**Finding a crystal with a chosen volume per atom among crystals that contain aluminium**

Out of 10 crystals that contain aluminium, I looked for one with a volume per atom of 12.4 Å³, within 0.8 Å³. Each candidate was calculated in turn using PET-OMat-S+D3(BJ) in UPET. The following table lists the known mean atomic mass of each candidate.

```
candidate      structure  mean atomic mass (u)
Al4As3P              R3m                    45
Sc6AlInN8           Pmmm                    33
Sc2AlN3             Immm                    26
AlGaO3               R3c                    29
ScAl3N4             P3m1                    23
AlIn3Sb2P2          Amm2                    85
Al5Ga3Sb7As           P1                    79
ScAl5N6             C2/m                    22
Al2Ga2InSb5          R3m                    92
Al4Ga3InAs2P6         Pm                    48
```

Previous results indicate that, for crystals that contain aluminium, those with a higher mean atomic mass tend to have a larger volume per atom as well. I used this to select the candidates.

The search started with ScAl5N6, giving a volume per atom of 8.7 Å³. Since the result is too low, I moved to Sc6AlInN8, whose mean atomic mass is higher at 33 u, and this gives 11.1 Å³. The last two results give a linear estimate of about 39 u for the mean atomic mass. Among those left, Al4As3P comes nearest at 45 u, and its result is 22.1 Å³. The closest result obtained was 11.1 Å³, for Sc6AlInN8. According to the trend in the results and the guiding rule, a mean atomic mass between 33 u and 45 u would be needed, but no candidate left to try had a value in that range, and so the search was brought to an end at this point.